## Finding the pressure that gives SiC2N4 (Pn-3m) a chosen maximum zone-centre phonon frequency without LO shift

This section searches for the pressure that brings the maximum zone-centre phonon frequency without LO shift of SiC2N4 (Pn-3m) to 2461.2 cm⁻¹, to within 4.0 cm⁻¹, using r2SCAN calculations in the unnamed code. The choice is limited to 0, 1, 2, 3 and 4 GPa, since these are the only settings at which runs can be made.

The result of the first run, at 2 GPa, is 2497.0 cm⁻¹. The value is above the target, and a single run does not show which way to go. A second run at 1 GPa gives 2478.4 cm⁻¹.

A straight line through the last two runs reaches the target at about 0.1 GPa. The nearest available setting is 0 GPa, which gives 2459.4 cm⁻¹. The result lies within the tolerance, and the search stops here.